Adjustment of the density of W2Mo (Fmmm) through the strain along [100] under uniaxial stress

Calculations with PET-OMat-S, performed in UPET 0.3.1, are used to find the strain along [100] under uniaxial stress that brings the density of W2Mo (Fmmm) to 16.20 g/cm³ within 0.02 g/cm³. Only the settings -3, -1.5, 0, +1.5 and +3 % could be sampled in the runs.

The search is started at 0 %, which yields 15.99 g/cm³. Because stretching a crystal usually lowers its density, and the current value is too low, the search was moved to -3 %. There, 16.20 g/cm³ was obtained. This is within the tolerance of the target, 16.20 g/cm³, and the search was ended after two runs.